A search of crystals that contain nickel by density

Which of 15 crystals that contain nickel has a density of 7.1 g/cm³, within 0.5 g/cm³? To find out, I calculated the density for one candidate at a time. I used HISS in the unnamed code. The mean atomic mass is already known for every candidate. It is listed in the table below.

```
candidate,structure,mean atomic mass (u)
Y2NiO4,I4/mmm,43
NiWO4,P2/c,51
NiAgPd4Sn2,Pmmm,104
NiTeSe,P3m1,88
BaNiS3,P6_3/mmc,58
GaNi4Sn2Sb,I4/mmm,83
NiCuAg2Sn4,C2/m,102
NiCuPd4Sn2,Pmmm,98
NiPt,CsCl type,127
Mg4ZnNi3O8,P-6m2,29
Ni2Ir7,P-31m,163
TaAlNi2,Heusler,81
Al2Ni,P2_1/m,38
Al2NiS4,C2/m,34
LiNi2Ge,Heusler,49
```

Among crystals that contain nickel, a higher mean atomic mass mostly goes with a higher density. This is known from earlier results. It helps us choose the next candidate.

The first crystal to be calculated is Mg4ZnNi3O8. It gives 4.4 g/cm³. Since the value is too low, the search moves to a higher mean atomic mass. The next candidate is LiNi2Ge, with 49 u. It gives 7.5 g/cm³. This crystal meets the target. No further candidates need to be checked.